Which of 10 crystals of two elements has a refractive index of 1.464, within 0.020? The refractive index is calculated with r2SCAN in the unnamed plane-wave code, one candidate at a time.

Each candidate's band gap is known from earlier work of this kind and is shown in the following table.

\begin{tabular}{lr}
\hline
candidate & band gap (eV) \\
\hline
CsF (rock salt) & 6.14 \\
SiF3 (Fm-3m) & 4.64 \\
BaC2 (C2/m) & 2.44 \\
SiO2 (Pa-3) & 5.37 \\
SeO2 (P2\_12\_12\_1) & 3.79 \\
Li2Se (antifluorite) & 3.48 \\
SiO2 (I-42d) & 6.57 \\
AcCl3 (P6\_3/m) & 5.62 \\
BaF2 (P-62m) & 7.09 \\
ZrO2 (Pbcn) & 4.86 \\
\hline
\end{tabular}

The choice of candidates is guided by a trend seen in earlier results for crystals of two elements, in which a larger band gap is mostly accompanied by a lower refractive index.

For CsF, the first crystal examined, the result is 1.508. Too high, then. Moving to a larger band gap leads to SiO2 (I-42d) (6.57 eV), for which the calculation returns 1.466. The result identifies this crystal as the one sought, which concludes the search.